Here the strain along [1-100] under uniaxial stress serves as the setting to be tuned. The goal is a minimum direct gap of 4.44 eV for BN (P6_3/mmc), within 0.01 eV, as calculated with rev-vdW-DF2 in VASP. The available runs cover the settings 0, +1.2, +2.4 and +3.6 %. No other setting can be run.

The first run, at 0 %, gives 4.56 eV. The first run was made at an extreme setting. Its result was too high. This left only the settings on one side as candidates. The next choice was +2.4 %, which gave 4.44 eV. This result lies within the tolerance, so the search ends here.